The volume per atom of LiScS2 (R-3m) depends on the biaxial strain in the (0001) plane. Target: 17.1 Å³, tolerance 0.1 Å³. Each run is an r2SCAN calculation in the unnamed code. Results can be obtained only for -3, -2, -1 and 0 %.

Run 1 at 0 % gives 17.9 Å³.

The last result was too high. The next step follows because stretching a crystal usually gives it more volume. It is -2 %, which gives 17.4 Å³.

The last two points, joined by a straight line, hit the target near -3.2 %. Next run: -3 %. Result: 17.1 Å³.

This falls within the tolerance, and the search is done.